# Target band gap among crystals of two elements

Which of 9 crystals of two elements has a band gap of 4.4 eV, to within 0.1 eV? Calculations with rMGGAC in VASP, one candidate at a time, answer this. Structures were not relaxed in these runs but taken from a prior relaxation with r2SCAN+D3(BJ).

The mean atomic mass of all candidates is already available, as shown in the following table.

```
candidate,structure,mean atomic mass (u)
GaTe,NiAs type,98.7
MgTe,R-3m,76.0
BeS,NiAs type,20.5
BeS,wurtzite,20.5
BeS,P-3m1,20.5
Ga2Se5,C2/m,76.3
As2S3,Pnma,49.2
WO2,R3m,71.9
GaTe,C2/m,98.7
```

For crystals of two elements, previous results suggest that the band gap is usually smaller when the mean atomic mass is higher. This steers the search.

A first calculation, for GaTe (NiAs type), yields a band gap of 0.0 eV.

Too low, then, so we look for a lower mean atomic mass and pick BeS (wurtzite) (20.5 u). The result is 4.4 eV.

This is the crystal in question, found after two runs.